Goal: find the biaxial strain in the (001) plane at which V6PdPt (P4/mmm) has a density of 9.099 g/cm³ (±0.004 g/cm³). All runs used MACE-MPA-0 in MACE. Runs are only available at -1, -0.5, 0, +0.5 and +1 %.

At 0 % the result is 9.121 g/cm³. So far the result is too high. Because stretching a crystal usually lowers its density, the setting moves to +1 %, which gives 9.079 g/cm³. A straight line through the last two runs reaches the target at about +0.52 %. The nearest available setting is +0.5 %, which gives 9.100 g/cm³. That is within the tolerance, so the search stops here.